### Finding a suitable effective electron mass among crystals of space group R-3m

This page records a search among 8 crystals of space group R-3m for an effective electron mass of 0.394 mₑ (tolerance 0.010 mₑ). Each candidate was calculated individually with PW91 as implemented in VASP 6.6.1. The following table lists the band gap of each candidate, taken from earlier calculations.

| candidate | band gap (eV) |
|---|---|
| MgGeN2 | 2.25 |
| Cs2Sc2SO3 | 2.99 |
| K2ZnS2O6 | 3.76 |
| NaScO2 | 3.99 |
| SiGe | 0.37 |
| InAlN2 | 1.71 |
| Cs2Ga2SO3 | 1.90 |
| MgZnSe2 | 0.31 |

Within crystals of space group R-3m, the band gap and the effective electron mass have mostly risen together in earlier results, those with a larger band gap having a larger effective electron mass. The next candidate is chosen accordingly.

The first candidate is SiGe, whose effective electron mass comes out as 0.047 mₑ.

As the result falls short of the target, the search moves to a larger band gap. The next candidate, InAlN2 (1.71 eV), yields 0.173 mₑ.

The value lies below the target. MgGeN2, whose band gap is larger at 2.25 eV, is therefore calculated next and gives 0.396 mₑ.

This crystal meets the target within the tolerance and is the one sought.